**The Debye temperature of crystals of space group P-62m and the search for a target value**

The question is which of 9 crystals of space group P-62m reaches a Debye temperature of 442 K, to within 9 K. Each candidate is calculated in turn using PET-OMat-S in UPET.

Each candidate's mean atomic mass is known in advance and is given in the following table.

```
candidate	mean atomic mass (u)
La2Zn6Sn3	93.3
Co9RhIr2	84.8
YMgPt	102.8
Zr6GeBi2	115.3
TiWGe	101.4
Lu3Sc5S	86.9
RuMoSi	75.0
Hf2NbMo3N6	68.5
Pd6Si2Ge	85.3
```

Earlier results for crystals of space group P-62m show that those with a higher mean atomic mass mostly have a lower Debye temperature. This was used to guide the choice of the next candidate.

For the first candidate, YMgPt, the result is 228 K.

The result is below the target, so we choose a crystal with a lower mean atomic mass, namely Co9RhIr2 (84.8 u). It gives 439 K.

The result matches the target of 442 K within the tolerance, so this crystal is the one sought.